**Screening of crystals of space group R-3 for a target mean nearest-neighbour distance**

The question addressed is which of 10 crystals of space group R-3 has a mean nearest-neighbour distance of 2.4484 Å, within 0.0200 Å. The mean nearest-neighbour distance is calculated one candidate at a time with WC in SIESTA. The table below lists the known mean atomic mass of each candidate.

```
candidate,mean atomic mass (u)
TaNbAg2O6,58.6
Li2NbVO6,25.4
Li2TaNbO6,38.4
AlInSe3,75.7
CaLa2MnO6,46.9
ZnSiO3,28.3
MgSnO3,38.2
AlInS3,47.6
ScAlO3,24.0
ZnSnF6,37.3
```

Among crystals of space group R-3, a higher mean atomic mass has mostly been found together with a larger mean nearest-neighbour distance in earlier results. The choice of the next candidate is guided by this.

A first calculation was made for Li2TaNbO6, giving 1.9873 Å. To bring the result up, a candidate with a higher mean atomic mass is needed. The next calculation is for AlInSe3, with a mean atomic mass of 75.7 u, and gives 2.5859 Å. That is too high, so the next candidate should have a lower mean atomic mass: AlInS3, with a mean atomic mass of 47.6 u. It gives 2.4402 Å. This is the crystal that was looked for, and no further candidates are examined. In total, three runs were required.